The aim was to find the pressure at which Nb (bcc) has a mean nearest-neighbour distance of 2.793 Å, to within 0.003 Å, using PBEsol calculations in Quantum ESPRESSO. The available runs are restricted to 0, 3, 6, 9 and 12 GPa, and intermediate settings were not computed.

A first calculation at 0 GPa yields 2.836 Å. So far the result is too high. Because pressure usually brings the atoms closer together, the search continued with 3 GPa and obtained 2.821 Å.

A straight line through the last two runs reaches the target at about 8.6 GPa. The nearest available setting is 9 GPa, which gives 2.794 Å. This is within the tolerance, which ends the search after three runs.